**Choosing the biaxial strain in the (010) plane for a desired mean nearest-neighbour distance in BaV2Cu3H2O10 (C2/m)**

The target is a mean nearest-neighbour distance of 1.633 Å for BaV2Cu3H2O10 (C2/m), with a tolerance of 0.001 Å, and the setting to be varied is the biaxial strain in the (010) plane. The calculations are done with PET-MAD-S 1.6 in UPET. It should be kept in mind that the runs are restricted to the settings -1, 0, +1 and +2 %.

Starting at -1 %, the calculation returns 1.622 Å.

Stretching a crystal usually moves its atoms apart, as is known from physics. With the current value too low, this fixes the side on which the next setting lies, and +1 % was therefore run. Its result was 1.633 Å. This result lies close enough to the target, so no further runs are needed.